Search for a target longitudinal speed of sound among crystals of space group Pm

To find which of 14 crystals of space group Pm has a longitudinal speed of sound of 4.204 km/s within 0.100 km/s, candidates are calculated singly with MACE-MPA-0 in MACE. Earlier calculations give the mean nearest-neighbour distance for every candidate, as listed below.

```
candidate     mean nearest-neighbour distance (Å)
Al2InP2N                                     2.16
NiPd3Pt2Ge3                                  2.46
HfTiV2O8                                     1.84
AlGa2InSb3P                                  2.56
Ti5Ni4Pt4Ge3                                 2.50
Cs3RbPb4Br12                                 3.15
Al2Ga2SbN3                                   2.02
MgSc2Al2CdO8                                 1.96
AlCu3Ag3Sn                                   2.67
Ti2Nb2CN                                     2.13
ZrHfTi2Mo2N6                                 2.11
Ni3PtSi2Ge2                                  2.35
Li10PNCl4                                    2.27
HfV2NiSi4                                    2.39
```

Earlier results for crystals of space group Pm show that those with a larger mean nearest-neighbour distance mostly have a lower longitudinal speed of sound. This trend guided the choice of candidates.

For ZrHfTi2Mo2N6, the first candidate, the longitudinal speed of sound comes out as 6.739 km/s. Too high, so the search moves to a larger mean nearest-neighbour distance. AlCu3Ag3Sn, with 2.67 Å, gives 3.730 km/s. A straight line through the last two points suggests a mean nearest-neighbour distance of about 2.58 Å, so AlGa2InSb3P, with 2.56 Å, is next. It gives 4.085 km/s. Linear estimation places the target at a mean nearest-neighbour distance near 2.52 Å. Among the candidates left, Ti5Ni4Pt4Ge3 lies nearest, at 2.50 Å, and its result is 4.273 km/s. This is the crystal that was looked for, and the search ends.